**Screening crystals that contain gallium by their mean nearest-neighbour distance**

We have 11 crystals that contain gallium. We want one with a mean nearest-neighbour distance of 2.5995 Å, give or take 0.0200 Å. Each candidate is calculated separately with PET-OMat-S+D3(BJ) in UPET.

We already know the mean atomic mass of each candidate. They are shown in the table below.

```
candidate          mean atomic mass (u)
GaInAsP (R3m)                     72.61
Ga4As3P (R3m)                     66.83
GaIn3Se4 (P2_1/m)                 91.26
Al2GaIn2N5 (Cm)                   42.34
Al3Ga2SbAs4 (R3m)                 64.18
AlGa4P5 (Cm)                      46.07
Ga3AlAs4 (Pmm2)                   66.98
Al6GaAs6P (Imm2)                  50.87
GaSb3Te4Se2 (Pm)                 110.33
GaIn2Sb3 (I-4m2)                 110.77
AlGa4In2P7 (Imm2)                 53.74
```

Here is a useful pattern from earlier results. Among crystals that contain gallium, the mean nearest-neighbour distance is mostly larger when the mean atomic mass is higher. This guides the search.

We start with Ga3AlAs4. The calculation gives 2.4568 Å.

The result is below what we want. We turn to GaInAsP, which has a higher mean atomic mass of 72.61 u. Its calculation gives 2.4301 Å.

The result for GaInAsP is a surprise. It lies further from the target, although the mean atomic mass suggested otherwise. The mean atomic mass is not the only factor. The search continues. Since the value is below the target, we try GaIn3Se4, with a higher mean atomic mass of 91.26 u. This gives 2.5904 Å.

This crystal is the one we wanted. The search ends after three runs.